The aim is the biaxial strain in the (0001) plane that brings the effective hole mass of Ga2In2Se3S (P3m1) to 0.401 mₑ, within 0.008 mₑ. Calculations with r2SCAN+D3(BJ) in VASP answer this. Calculations are available only at -2, -1, 0, +1 and +2 %.

A first run at +1 % gives 0.341 mₑ. This falls short of the target, and a single point does not show which way to move. A run at 0 % gives 0.370 mₑ. A straight line through the last two runs reaches the target at about -1.1 %. The nearest available setting, -1 %, gives 0.397 mₑ. This is within tolerance of the target, and the search ends.